Finding the biaxial strain in the (110) plane at which TaCrO4 (I4_1md) reaches the wanted mean nearest-neighbour distance

At what biaxial strain in the (110) plane does TaCrO4 (I4_1md) reach a mean nearest-neighbour distance of 1.956 Å, to within 0.001 Å? I run PBEsol calculations in VASP 6.6.1 to answer that. The available runs cover 0, +0.8, +1.6 and +2.4 %, with nothing in between.

The first result, at 0 %, is 1.943 Å. So far the value comes out too low. I choose +1.6 % next because stretching a crystal usually moves its atoms apart, and it gives 1.952 Å.

The linear estimate from the last two runs puts the target at about +2.31 %. At +2.4 %, the closest setting I can use, the value is 1.957 Å. That result is close enough to 1.956 Å, and the search ends after three runs.